### Adjustment of biaxial strain in the (110) plane for a prescribed mean nearest-neighbour distance of ZnN2O6 (Pa-3)

Calculations with SevenNet-0 in SevenNet were used to determine the biaxial strain in the (110) plane at which the mean nearest-neighbour distance of ZnN2O6 (Pa-3) reaches 1.3609 Å, within 0.0004 Å. No settings other than -4.5, -3, -1.5 and 0 % were considered in the calculations.

The search is started at 0 %, where 1.3639 Å is obtained.

The next run used -1.5 %, which gave 1.3607 Å. This setting was chosen on the side indicated by physics, since stretching a crystal usually moves its atoms apart and the preceding value was too high.

The target 1.3609 Å is thereby reached within the tolerance, and no further runs were made.

By interpolation between the runs, a value of exactly 1.3609 Å corresponds to about -1.41 %.